# Finding the shear strain between [100] and [010] at which HfTi2NbN4 (P2/m) reaches a target mean nearest-neighbour distance

The mean nearest-neighbour distance of HfTi2NbN4 (P2/m) depends on the shear strain between [100] and [010]. Using PBE in VASP 6.6.1, we search for the setting that brings it to 2.1644 Å, within 0.0006 Å. The setup permits calculations at 0, +0.75, +1.5 and +2.25 %, and no other values can be chosen.

The run at 0 % serves as a starting point and gives 2.1658 Å.

An initial value above the target, obtained at the limit of the range, left settings on only one side to try. Next was +1.5 %: 2.1590 Å.

The target lies between the results at 0 % and +1.5 %, so the next run is made at +0.75 %, between them. It gives 2.1629 Å.

The search ends without a setting that meets the tolerance. Between the neighbouring settings 0 % and +0.75 % the result passes the target of 2.1644 Å, yet both results lie outside the tolerance. The best available is 0 %, which gives 2.1658 Å, and a straight-line estimate puts the target at about +0.36 %.